We search for the strain along [001] under uniaxial stress that gives TaVWN3 (Amm2) a density of 12.55 g/cm³ within 0.02 g/cm³. The density is calculated with PET-OMat-S in UPET. Only the settings -2.4, -1.2, 0, +1.2 and +2.4 % are available for calculation.

The search starts at 0 %, which gives 12.64 g/cm³.

The search has so far given a value that is too high. We used the fact that stretching a crystal usually lowers its density to choose the next setting. That setting is +2.4 %. The result is 12.47 g/cm³.

A linear estimate from the last two runs places the target near +1.3 %. The run at +1.2 %, the nearest available setting, gives 12.55 g/cm³.

The target is met within the tolerance. The search ends with this run.

All runs described above are collected in the following table in chronological order.

<table>
<tr><th>strain (%)</th><th>density (g/cm³)</th></tr>
<tr><td>0</td><td>12.64</td></tr>
<tr><td>2.4</td><td>12.47</td></tr>
<tr><td>1.2</td><td>12.55</td></tr>
</table>